The task was to determine the biaxial strain in the (0001) plane that brings the mean nearest-neighbour distance of Ga2SiTe (P3m1) to 2.5047 Å within 0.0020 Å. I used PBE+D3(BJ) in GPAW for this. Please keep in mind that the runs are restricted to -1, 0, +1 and +2 %.

At 0 %, the first calculation gave 2.4930 Å. With the result too low, I relied on the fact that stretching a crystal usually moves its atoms apart. That points towards +2 %, which gave 2.5141 Å. The last two runs, joined by a straight line, suggest about +1.1 %. At +1 %, the nearest setting available, the result was 2.5036 Å. With this result the target is met within the tolerance, after three runs.